The aim is to find the share of S replaced by Se at which LiGaS2 (I-42d) has an effective hole mass of 0.44 mₑ, to within 0.01 mₑ. Calculations were carried out with HISS+SOC in the unnamed code. Calculations are available only at 25, 50, 75 and 100 %.

The first run, at 50 %, gives 0.54 mₑ.

Being above the target, the first value does not by itself indicate how to proceed, so 100 % is tried next and gives 0.45 mₑ.

The result is within the tolerance, so no further runs are needed. The search required two runs in total.